Goal: a lattice parameter a of 5.3937 Å for CaF2 (fluorite), within 0.0070 Å, by choice of pressure. The runs are done with PBEsol in SIESTA 5.4.2. The calculations can be set up for the following settings and no others: 0, 2, 4 and 8 GPa.

A first run at 4 GPa returns 5.3574 Å. The value so far is too low. Since pressure usually shortens the lattice parameters, the next run uses 0 GPa. It gives 5.4353 Å. The linear estimate from the last two runs is about 2.1 GPa. We use the closest setting, 2 GPa, and get 5.3951 Å. The deviation from the target of 5.3937 Å is within the tolerance, so no further runs are needed.

For reference, the runs described so far appear below in the order they were made.

<table>
<tr><th>pressure (GPa)</th><th>a (Å)</th></tr>
<tr><td>4</td><td>5.3574</td></tr>
<tr><td>0</td><td>5.4353</td></tr>
<tr><td>2</td><td>5.3951</td></tr>
</table>